The task is to find, among 10 crystals that contain aluminium, one with an elastic constant C12 of 123.6 GPa within 4.0 GPa. Candidates are calculated one after another using PET-OMAD-S+D3(BJ) in UPET. Earlier calculations have already provided the formation energy for all the candidates, which are listed here.

```
candidate	structure	formation energy (eV/atom)
AlIn4As5	R3m	-0.1576
Al2Ga2Te2SeS	P3m1	-0.3777
AlGa2N3	P3m1	-0.9688
Sc5Al2N7	R-3m	-1.9741
YAl2GaN4	P-42m	-1.1900
Al7Sb2As5	R3m	-0.2390
Al2BSb2As	I-4m2	0.1045
Sc2Al3GaN6	P3m1	-1.4852
Al5AsP4	R3m	-0.4770
AlGa2In3As6	P-4m2	-0.1962
```

Earlier results for crystals that contain aluminium show that those with a higher formation energy mostly have a lower elastic constant C12, and we use this to guide the choice.

The first candidate is AlIn4As5, whose elastic constant C12 comes out at 43.3 GPa. To bring the value up, we pick a crystal with a lower formation energy: YAl2GaN4, at −1.1900 eV/atom. This gives 149.0 GPa. A linear estimate from the last two results suggests a formation energy of about −0.9419 eV/atom. Among those left, AlGa2N3 is nearest, with −0.9688 eV/atom. Its result is 124.0 GPa. This crystal meets the requirement, so no further candidates need to be checked.